# Search over biaxial strain in its plane for a prescribed film height of VClO (single layer)

Objective: find the biaxial strain in its plane at which the film height of VClO (single layer) reaches 5.134 Å within 0.010 Å. Each run is a PBEsol calculation in VASP 6.6.1. Runs are available only at the following settings: -2, -1, 0, +1 and +2 %.

First run: setting 0 %, result 4.967 Å. The value is too low, and the direction of change is not yet known. A second run at -2 % gives 5.135 Å.

This is within the tolerance, and the search ends. Interpolating between the calculated points, 5.134 Å corresponds to a setting of about -1.99 %.